Calculations with LDA in SIESTA 5.4.2 were used to find the pressure at which the band gap of Cd3Te2Se (Imm2) is 0.9 eV, within 0.1 eV. Geometries come from an earlier relaxation with PBEsol. There are no runs outside 0, 2, 4 and 8 GPa, so intermediate settings cannot be checked.

I began at 0 GPa and got 0.5 eV. Result of the first run is too low, and it was taken at the outermost setting. The search therefore continues on the only side left, with 4 GPa, giving 0.7 eV. The last two runs, joined by a straight line, reach the target at roughly 8.0 GPa. At 8 GPa, the nearest possible setting, the result is 0.9 eV. That is within the tolerance of the target, so the search stops here after three runs.